For HfN (rock salt) I looked for the share of Hf replaced by Zr that gives a lattice parameter c of 4.5173 Å, accepting a deviation of up to 0.0040 Å. The calculations were done with PBEsol in VASP 6.6.1. Only the following settings can be run: 0, 33.3, 66.7 and 100 %.

Starting point: 0 %, with a result of 4.4884 Å. I began at one end of the available settings. The value was too low, so the only settings left to try were on one side, and I continued with 66.7 %. It gave 4.5305 Å.

A straight line through the last two runs reaches the target at about 46 %. The nearest available setting is 33.3 %, which gives 4.5090 Å. The search ends without a match. Between the neighbouring settings 33.3 % and 66.7 % the result crosses 4.5173 Å, but neither run is within tolerance. I record 33.3 % as the closest, with 4.5090 Å, and estimate by straight-line interpolation that 4.5173 Å would be reached at about 46 %.